Which share of Ni replaced by Cu gives Ni (fcc) the volume per atom we want

I ran PBE in VASP 6.6.1 to find the share of Ni replaced by Cu at which Ni (fcc) reaches a volume per atom of 11.134 Å³. The tolerance was 0.050 Å³. The settings available to me are 0, 25, 75 and 100 %, and nothing in between.

I started at 75 %. That gives 11.651 Å³. This is too high. I needed a second point to see the direction. At 100 % I get 11.993 Å³. The linear estimate from the last two runs is about 37 %. I used 25 %, the closest setting, and got 11.122 Å³. That is within the tolerance, so the search stops here.

For reference, this is the full list of runs in order.

| share replaced (%) | volume per atom (Å³) |
|---|---|
| 75 | 11.651 |
| 100 | 11.993 |
| 25 | 11.122 |